The question: at which biaxial strain in the (001) plane does the minimum direct gap of CsO (Immm) reach 2.20 eV, within 0.01 eV? Calculations with r2SCAN in GPAW 26.7.0 answer it. Runs are available only at -1.2, 0, +1.2 and +2.4 %.

At -1.2 %, the first run yields 2.27 eV. The first run used an extreme setting. Its value is too high. Only settings on one side remain. The next run uses +1.2 %. It gives 2.15 eV. Draw a straight line through the last two results. It meets the target near +0.2 %. We run the nearest setting, 0 %, and get 2.20 eV. The result is close enough to 2.20 eV. The search is complete after three runs.